# Looking through crystals that contain sulfur for a set volume per atom

Which of 14 crystals that contain sulfur has a volume per atom of 21.56 Å³, within 0.50 Å³? The volume per atom is calculated with PET-MAD-S 1.6 in UPET, one candidate at a time. The mean atomic mass of each candidate is known in advance, as the table shows:

```
candidate          mean atomic mass (u)
MgSnCS (R3m)                         47
Zn4SnS5 (I-4m2)                      54
Mg3Hg2S5 (I-4m2)                     63
ZnCd4S5 (Imm2)                       68
Zn5Cd3Se3S5 (Cm)                     66
YCuS2 (Pnma)                         54
Mg5Zn3Se4S4 (Cm)                     48
Cu3AsS4 (I-42m)                      49
MgPbS2 (P4/mmm)                      74
BeS (wurtzite)                       21
Ti3Cr3S (Cm)                         47
HfSnTe2S2 (Imma)                    103
CdZnS2 (Pmn2_1)                      60
Pb5Te3S2 (I4/mmm)                   148
```

The choice of candidates draws on a trend seen in crystals that contain sulfur. There, a higher mean atomic mass mostly goes with a larger volume per atom.

The first calculation is for MgSnCS. It yields 20.53 Å³. The result falls short. We turn to a crystal with a higher mean atomic mass: Zn4SnS5, at 54 u. Its result is 21.80 Å³. That makes this crystal the answer. It took two runs to find it.